We seek the biaxial strain in the (0001) plane for which the mean nearest-neighbour distance of CaSnPbCl6 (P312) equals 2.7722 Å within 0.0010 Å. The calculations are done with PBEsol using GPAW 26.7.0. Calculations could be carried out at -2.4, -1.2, 0, +1.2 and +2.4 % and at no other settings.

At 0 %, the calculation yields 2.7645 Å. The result so far is too low. It is known that stretching a crystal usually moves its atoms apart. The next run therefore uses +1.2 %. It gives 2.7716 Å. This value meets the target of 2.7722 Å within the tolerance. The search is complete.